### Locating a target value of maximum zone-centre phonon frequency without LO shift among crystals of space group Cm

Which of 10 crystals of space group Cm has a maximum zone-centre phonon frequency without LO shift of 641.59 cm⁻¹ within 10.00 cm⁻¹? To answer this, candidates were calculated one after another using rigid-ion Morse as implemented in LAMMPS. Known values of mean atomic mass for the candidates are collected in the table below.

| candidate | mean atomic mass (u) |
|---|---|
| Mg2Zn3O5 | 32 |
| Mg2Zn5O7 | 35 |
| MgGeO3 | 29 |
| MgZn3O4 | 36 |
| ZnSnO3 | 46 |
| MgZnAl4O8 | 23 |
| Al2SiGeO7 | 24 |
| Sc2TiSiO7 | 25 |
| ZnCoO2 | 39 |
| MgZnSn2O6 | 42 |

The choice of the next candidate draws on earlier results for crystals of space group Cm, in which a higher mean atomic mass was mostly accompanied by a lower maximum zone-centre phonon frequency without LO shift.

The calculation for MgZnAl4O8, the first candidate, gives 864.56 cm⁻¹.

This is too high, so a crystal with a higher mean atomic mass was chosen next: Mg2Zn5O7, with a mean atomic mass of 35 u. It gives 662.12 cm⁻¹.

The last two results, connected by a straight line, point to a mean atomic mass of around 36 u. Of those remaining, MgZn3O4 lies nearest at 36 u and yields 650.79 cm⁻¹.

The search thus ends with this crystal, whose value agrees with the target of 641.59 cm⁻¹ within the tolerance.